Calculations with CHGNet 0.3.0 in the chgnet package are used to determine the pressure at which the lattice parameter a of Sr2ZrTiO6 (I4/m) equals 5.6193 Å, within a tolerance of 0.0040 Å. The setup permits calculations at 0, 1.5, 3 and 6 GPa, and no other values can be chosen.

The first run, at 3 GPa, gives 5.6556 Å. It is known that pressure usually shortens the lattice parameters. With the present value too high, the search therefore continues with 6 GPa, and the result is 5.6176 Å. The result falls within the tolerance, and the search stops after two runs. By interpolation, the setting giving exactly 5.6193 Å is about 5.87 GPa.